**Finding the pressure at which Al4CuPt (Cmmm) reaches a given mean nearest-neighbour distance**

We want to find the pressure that brings the mean nearest-neighbour distance of Al4CuPt (Cmmm) to 2.4696 Å, with a tolerance of 0.0030 Å, using PET-MAD-S 1.6 calculations in UPET. Only the settings 0, 3, 6, 9 and 12 GPa are open to calculation, so the search proceeds over this list alone.

A first calculation at 0 GPa yields 2.5171 Å. So far the value is too high. Since pressure usually brings the atoms closer together, the next setting should lie on the side that corrects this, and we therefore try 3 GPa, which gives 2.4965 Å. A linear estimate from the last two points puts the target at roughly 6.9 GPa, so the next run is at 6 GPa, the nearest setting we can use. It yields 2.4780 Å. The last step went the right way but not far enough, so we continue further to 12 GPa. This gives 2.4459 Å. The results at 6 GPa and 12 GPa bracket the target, so we choose 9 GPa between them. This gives 2.4613 Å. No available setting meets the tolerance. The target of 2.4696 Å lies between the results for the neighbouring settings 6 GPa and 9 GPa, but both miss it by too much. Of the two, 9 GPa comes closest, giving 2.4613 Å, and a straight-line interpolation between them places the target at about 7.5 GPa.